This section describes a search among 11 films that contain indium for a work function of 4.5 eV, allowing 0.1 eV. Candidates are calculated one at a time with PBEsol in the unnamed plane-wave code. We begin from the mean nearest-neighbour distance of the candidates, taken from earlier calculations and given in the table that follows.

| candidate | crystal structure | film | mean nearest-neighbour distance (Å) |
|---|---|---|---|
| Ti2In4Cd(100) | – | 10 Å, Cd at the surface | 2.8887 |
| Li4InAg2Bi(11-20) | R3m | 11.6 Å | 2.7303 |
| Al2InNi3Cu3(110) | – | 12 Å, In at the surface | 2.4303 |
| InSnBi(100) | I4mm | 5.4 Å | 3.1559 |
| CrIn2TeO8(010) | Cmmm | 10.3 Å | 1.9480 |
| AlInBi2(010) | Amm2 | 9.1 Å | 2.9453 |
| In2Au3Sb5(11-20) | R3m | 6.7 Å | 2.7228 |
| In5AuTe3(110) | – | 12 Å, Au at the surface | 2.8582 |
| Th3In4Hg2(11-20) | – | 7 Å, In at the surface | 3.0158 |
| InSe(010) | Pnnm | 16.6 Å | 2.6872 |
| In2Ag(100) | I4/mcm | 13.6 Å | 2.8669 |

Among films that contain indium, a larger mean nearest-neighbour distance mostly goes with a smaller work function, as earlier results show. This tells us which candidates to try first.

Starting with AlInBi2(010), we obtain a work function of 4.3 eV. Since the value is too low, we choose In2Ag(100), which has a smaller mean nearest-neighbour distance of 2.8669 Å. The calculation yields 4.1 eV. Contrary to the rule of thumb, In2Ag(100) takes us further from the target. The mean nearest-neighbour distance evidently does not decide the matter alone, and we continue. We are below the target, so a crystal with a smaller mean nearest-neighbour distance comes next. For InSe(010), with 2.6872 Å, the value is 4.3 eV. A straight line through the last two results puts the target at a mean nearest-neighbour distance of about 2.5075 Å. Of the candidates left, Al2InNi3Cu3(110) comes nearest, at 2.4303 Å, and it gives 4.4 eV. This is close enough to the target of 4.5 eV, so this is the crystal we set out to find.